## Target mean nearest-neighbour distance of CsYHgSe3 (Cmcm) via control of share of Se replaced by S

Target: mean nearest-neighbour distance of CsYHgSe3 (Cmcm) equal to 2.8562 Å, tolerance 0.0060 Å. Variable: share of Se replaced by S. Method: r2SCAN. Program: VASP. Runs are available only at the following settings: 0, 16.7, 50, 83.3 and 100 %.

The initial calculation at 100 % yields 2.7318 Å. The first run used a setting at one end of the available range and gave a value below the target. Only settings on one side remain. The next run uses 50 % and gives 2.7764 Å. The last step went in the right direction but not far enough. The next run is at 16.7 %, further on, and gives 2.8234 Å. The target has not yet been reached in the direction of the last step, so the setting is moved further, to 0 %. Result: 2.8554 Å. This is within the tolerance, and the search ends.